### The mean nearest-neighbour distance of Sr2LaNbO6 (Pmm2) as a function of biaxial strain in the (001) plane

We want to find the biaxial strain in the (001) plane at which the mean nearest-neighbour distance of Sr2LaNbO6 (Pmm2) comes to 2.0919 Å, to within 0.0007 Å, and use PBEsol calculations in the unnamed plane-wave code for this purpose. It is worth keeping in mind that the runs are limited to a fixed set of settings, namely -3, -1.5, 0, +1.5 and +3 %.

The first run, at 0 %, gives 2.0885 Å. As stretching a crystal usually moves its atoms apart, and the present value is too low, the search moves towards +1.5 %. With this setting we obtain 2.0923 Å. The result therefore meets the target of 2.0919 Å within the tolerance, and we end the search. Between the runs, an interpolation places the exact value of 2.0919 Å at about +1.34 %.